## Finding the strain along [11-20] under uniaxial stress that gives WSeS (P-3m1) a chosen volume per atom

We want the volume per atom of WSeS (P-3m1) at 18.509 Å³, within 0.020 Å³. Calculations with PBE+D3(BJ) in VASP 6.6.1 tell us which strain along [11-20] under uniaxial stress achieves this. Runs are available at -1.5, -0.75, 0, +0.75 and +1.5 % and at no other setting, so the answer must be one of these.

We begin at 0 %, which gives 18.614 Å³. The value so far is too high. Since stretching a crystal usually gives it more volume, we move to -1.5 %, which gives 18.427 Å³.

A linear estimate from the last two runs points to about -0.84 %. We run at -0.75 %, the closest setting we have, and get 18.523 Å³. With this value inside the tolerance, the search is complete after three runs.

The table below lists every run described above, in the order in which we made them.

| strain (%) | volume per atom (Å³) |
|---|---|
| 0 | 18.614 |
| -1.5 | 18.427 |
| -0.75 | 18.523 |